Finding the biaxial strain in the (0001) plane at which B6P (R-3m) has the desired volume per atom

For B6P (R-3m), the biaxial strain in the (0001) plane is sought at which the volume per atom equals 8.999 Å³ to within 0.030 Å³. The calculations use PBEsol in GPAW. Only the settings -1.2, 0, +1.2 and +2.4 % are available for runs.

The initial run at 0 % gives a value of 8.658 Å³. The value obtained is too low. Physically, stretching a crystal usually gives it more volume. The search accordingly proceeds to +1.2 %, with a result of 8.827 Å³. A linear estimate through the two latest runs gives about +2.4 %. The run at the nearest setting, +2.4 %, yields 8.999 Å³. The result lies within the tolerance of the target value, so the search is complete after three runs.